Search over biaxial strain in the (10-10) plane for a chosen volume per atom of Cd (hcp)

The volume per atom of Cd (hcp) depends on the biaxial strain in the (10-10) plane. The aim is a value of 21.337 Å³, within 0.050 Å³. The runs use PBEsol in VASP 6.6.1. Calculations are available only at -1.5, -0.75, 0, +0.75 and +1.5 %.

The starting point is 0 %. There the value is 20.899 Å³. A result that is too low calls for a change of setting. The change is chosen because stretching a crystal usually gives it more volume. +1.5 % is taken next. It yields 21.368 Å³. This is within the tolerance. The search ends here. Interpolation between the runs puts exactly 21.337 Å³ at about +1.401 %.